The aim is to find the strain along [11-20] under uniaxial stress that brings the volume per atom of TiMoSe2S2 (P3m1) to 19.152 Å³ within 0.008 Å³, using PBE+D3(BJ) calculations performed in VASP. The available runs are restricted to the settings 0, +0.5, +1 and +1.5 %.

Starting at 0 %, the calculation returns 18.994 Å³.
It is known that stretching a crystal usually gives it more volume. With the present value too low, the appropriate next setting is +1 %, and it gives 19.100 Å³.
A straight line through the last two runs reaches the target at about +1.49 %. The nearest available setting is +1.5 %, which gives 19.152 Å³.
This meets the target within the tolerance, and the search is concluded.